Goal: find the strain along [010] under uniaxial stress at which the volume per atom of ZrTi5N6 (C2/m) is 9.691 Å³, give or take 0.009 Å³. The calculations are done with PBEsol in the unnamed plane-wave code. The available settings are -1.2, 0, +1.2 and +2.4 %, and no others can be run.

Starting at +2.4 %, we get 9.869 Å³. Given that stretching a crystal usually gives it more volume, and with the last value too high, the search moves on to 0 %. That run gives 9.752 Å³. The last two runs, joined by a straight line, point to about -1.3 %. So we take -1.2 %, the closest available setting, which gives 9.693 Å³. With that, the result is inside the tolerance and no further runs are needed.